Sought among 8 films with (11-20) faces: a net spin moment per atom of 0.74 μB, within 0.03 μB. Candidates are calculated one at a time with LDA in VASP. The mean nearest-neighbour distance of the candidates, from earlier calculations:

\begin{tabular}{lrrr}
\hline
candidate & crystal structure & film & mean nearest-neighbour distance (Å) \\
\hline
NaSmS2(11-20) & R-3m & 4.0 Å & 2.6132 \\
MnTe(11-20) & NiAs type & 6.1 Å & 2.5365 \\
NiPt(11-20) & R-3m & 8.0 Å & 2.4967 \\
CrCuSe2(11-20) & R3m & 5.5 Å & 2.3404 \\
NaFeO2(11-20) & R-3m & 4.3 Å & 1.9447 \\
LaNdO3(11-20) & P3m1 & 3.8 Å & 2.1836 \\
CoAg(11-20) & WC type & 6.6 Å & 2.4011 \\
MnSiSb2(11-20) & P3m1 & 4.0 Å & 2.6340 \\
\hline
\end{tabular}

Among films with (11-20) faces, those with a larger mean nearest-neighbour distance have mostly had a larger net spin moment per atom in earlier results, which guides the search.

First candidate: LaNdO3(11-20), 0.60 μB.

Since the result falls short, the next pick has a larger mean nearest-neighbour distance: CrCuSe2(11-20) at 2.3404 Å, yielding 0.75 μB.

Close enough to 0.74 μB, so this is the crystal sought.